Finding a crystal with a chosen surface energy among films with (10-10) faces

We search 8 films with (10-10) faces for a surface energy of 0.62 J/m². The tolerance is 0.07 J/m². Candidates are calculated one at a time with PET-OMat-S in UPET.

The following table lists the mean nearest-neighbour distance of the candidates. All values come from earlier calculations.

| candidate | crystal structure | film | mean nearest-neighbour distance (Å) |
|---|---|---|---|
| NiPd5(10-10) | P-3m1 | 7.2 Å | 2.620 |
| Hf2TiC3(10-10) | P-3m1 | 8.3 Å | 2.134 |
| In3Ag2(10-10) | P-3m1 | 4.1 Å | 2.898 |
| NbN(10-10) | NiAs type | 7.5 Å | 2.171 |
| Zr2HfN3(10-10) | P-3m1 | 8.3 Å | 2.148 |
| PdPt2Sn6(10-10) | P-3m1 | 15.7 Å | 2.780 |
| HfSi(10-10) | NiAs type | 6.5 Å | 2.668 |
| Al2Ru(10-10) | CdI2 type | 4.9 Å | 2.480 |

For films with (10-10) faces, mean nearest-neighbour distance and surface energy tend to move in opposite directions. A larger mean nearest-neighbour distance mostly means a lower surface energy. This trend steers the search.

The search begins with NiPd5(10-10), which gives 1.50 J/m².

Above the target, so we move to a larger mean nearest-neighbour distance. In3Ag2(10-10) (2.898 Å) yields 0.63 J/m².

This crystal is the one sought. The search took two runs.